## Search over pressure for the target lattice parameter a of ZrWMo2Te6Se2 (Pm)

Runs with r2SCAN+rVV10 in VASP determine at which pressure the lattice parameter a of ZrWMo2Te6Se2 (Pm) equals 6.128 Å, within 0.009 Å. For this question, the workflow performs runs at 0, 2, 4 and 8 GPa and at no intermediate setting.

We start at 8 GPa and obtain 5.996 Å. The value so far is too low. Since pressure usually shortens the lattice parameters, the search moves to 4 GPa, which gives 6.083 Å. A linear estimate from the last two runs puts the target near 1.9 GPa. We run at 2 GPa, the closest available setting, and obtain 6.130 Å. This value falls within the tolerance, and the search concludes.